We search for the pressure that gives ZnO (wurtzite) a mean nearest-neighbour distance of 1.961 Å within 0.002 Å. The mean nearest-neighbour distance is calculated with Tersoff in LAMMPS. Only the settings 0, 2, 4, 6 and 8 GPa are available for calculation.

The search starts at 0 GPa, which gives 1.971 Å. The last result was too high. The relevant physical fact is that pressure usually brings the atoms closer together. Accordingly, 2 GPa was chosen next. This run gave 1.962 Å. This result matches the target of 1.961 Å within the tolerance. The search ends here, after two runs.